### Search over number of layers for a target band gap of MoSe2 (P6_3/mmc)

Runs with optB88-vdW in Quantum ESPRESSO were carried out on MoSe2 (P6_3/mmc) to find the number of layers that gives a band gap of 0.836 eV, within 0.030 eV. Prior to these calculations, all structures were relaxed with PBE+D3(BJ). For this question, results can be obtained at 1, 2, 3 and 4 layers only.

A first run was made at 3 layers, giving 0.919 eV. The result is too high. Since one run does not show which way to go, a second run was made at 4 layers, giving 0.849 eV. As the target is reached within the tolerance, the search is stopped. Two runs were made in all.